The question is which of 8 crystals that contain germanium has a Debye temperature of 746 K, within 10 K. The Debye temperature is calculated with MACE-MPA-0 in MACE 0.3.16, for one candidate at a time.

The following table collects known values. It lists the volume per atom of each candidate, as found in earlier calculations.

| candidate | volume per atom (Å³) |
|---|---|
| Ni2Pd4Ge2Sn (Pm) | 15.11 |
| GeSn3Pb4 (Cm) | 37.40 |
| In2CdGeP4 (I-42m) | 24.89 |
| Si5GeSnC5 (Cm) | 13.06 |
| Pd4Si3Ge (Pm) | 15.10 |
| Zr3GeSn2 (Cm) | 21.92 |
| TiTaGe2 (Pmm2) | 16.38 |
| GePN3 (Amm2) | 12.23 |

Earlier results for crystals that contain germanium show that those with a larger volume per atom mostly have a lower Debye temperature. This guides the choice. The first candidate is TiTaGe2. Its Debye temperature comes out as 286 K. This is too low. So the next candidate should have a smaller volume per atom. It is GePN3, with a volume per atom of 12.23 Å³. It gives 740 K. This crystal fits. Two runs were made in all.